For Zr2Hf3C5 (R-3m), the strain along [0001] under uniaxial stress is to be found at which the volume per atom comes to 12.80 Å³, with a tolerance of 0.01 Å³. The runs are done with PET-OMat-S in UPET. No settings other than -1, 0, +1 and +2 % are accessible for the runs.

At 0 %, a value of 12.74 Å³ is found in the first run. Because stretching a crystal usually gives it more volume, a value that is too low indicates on which side the next setting should lie. The setting +2 % was taken and yielded 12.88 Å³. About +0.9 % is obtained as a linear estimate from the last two runs. +1 % is the nearest setting available, and 12.80 Å³ is found there. The result lies close enough to the target, and no further runs are needed. In total, three runs were made.

The table below lists every run described above, in the order in which it was performed.

```
strain (%)  volume per atom (Å³)
0                          12.74
2                          12.88
1                          12.80
```